Ba2SnO4 (I4/mmm): setting the minimum direct gap by adjusting the strain along [110] under uniaxial stress

The question was at which strain along [110] under uniaxial stress the minimum direct gap of Ba2SnO4 (I4/mmm) reaches 3.72 eV, to within 0.01 eV. I've tried to answer it with r2SCAN calculations in VASP. The calculations can only be run at -1, 0, +1 and +2 %.

A first calculation at +2 % came out at 3.67 eV.

The first run used a setting at one end of the range, and its result was too low. That leaves only the settings on one side, so I tried +1 % next, which gave 3.72 eV.

That falls within the tolerance, so no further runs were needed.